At which pressure does TiH (P4_2/mmc) reach a mean nearest-neighbour distance of 1.804 Å, within 0.002 Å? We answer this with LDA calculations in VASP 6.6.1. The available settings are 0, 2.5, 5, 7.5 and 10 GPa, and runs are limited to these.

First, at 0 GPa: 1.834 Å. Next comes 5 GPa, chosen because pressure usually brings the atoms closer together and the value so far is too high. This run gives 1.814 Å. A straight line through the last two runs reaches the target at about 7.5 GPa. The nearest available setting is 7.5 GPa, which gives 1.805 Å. The target of 1.804 Å is thus met within the tolerance after three runs.